Our goal here is a minimum direct gap of 0.389 eV for Ge2Sb2Te5 (P-3m1), within 0.010 eV. We vary the biaxial strain in the (0001) plane and calculate each setting with rVV10 in VASP. Here the calculations cover -1.2, 0, +1.2 and +2.4 % and no other settings.

Running first at 0 %, we get 0.364 eV.

That is too low, and one run doesn't tell us which way to go, so we try −1.2 % next, which gives 0.413 eV. The target of 0.389 eV falls between the results for −1.2 % and 0 %, two neighbouring settings, but neither result lands within the tolerance. The closer one is −1.2 %, at 0.413 eV. If we draw a straight line between the two results, it reaches 0.389 eV at about −0.6 %.